# The band gap of crystals that contain aluminium and the search for a target value

In this section I try to find which of 12 crystals that contain aluminium has a band gap of 2.84 eV to within 0.10 eV, calculating the band gap of one candidate after another with PBE in CP2K.

From earlier calculations, the formation energy is available for every candidate, as shown in the following table.

| candidate | structure | formation energy (eV/atom) |
|---|---|---|
| MnAlPtSn | F-43m | -0.03 |
| Al3Cu5 | P2/m | -0.19 |
| Li3Al | I4/mmm | -0.09 |
| YAlO3 | Imma | -3.28 |
| AlIr | CsCl type | -0.91 |
| Al2GaAs3 | Cmcm | -0.14 |
| TiAlCoPt | Pmmm | -0.68 |
| YSc2AlN4 | Cccm | -1.52 |
| ScAlIn2O6 | P-6m2 | -2.32 |
| AlGaBN3 | P3m1 | -0.73 |
| YSc2Al3N6 | C2/m | -1.31 |
| AlBiO4 | P6_3mc | -1.27 |

Among crystals that contain aluminium, previous results suggest that when the formation energy is higher, the band gap is mostly smaller, so this relation was used to select candidates.

The first calculation was done for YSc2Al3N6, and the result is 0.83 eV. Because the last result is too low, ScAlIn2O6 was taken next, as its formation energy of -2.32 eV/atom is lower, and the calculation gives 1.95 eV. The last two results give a straight line that reaches the target at a formation energy of roughly -3.12 eV/atom, and YAlO3, whose formation energy of -3.28 eV/atom is nearest among those left, gives 4.39 eV. Over three runs, no crystal with the desired properties turned up. According to the guiding rule and the values computed along the way, the formation energy of the wanted crystal ought to lie between -3.28 eV/atom and -2.32 eV/atom, but none of the remaining candidates does. The nearest value we reached was ScAlIn2O6's, at 1.95 eV.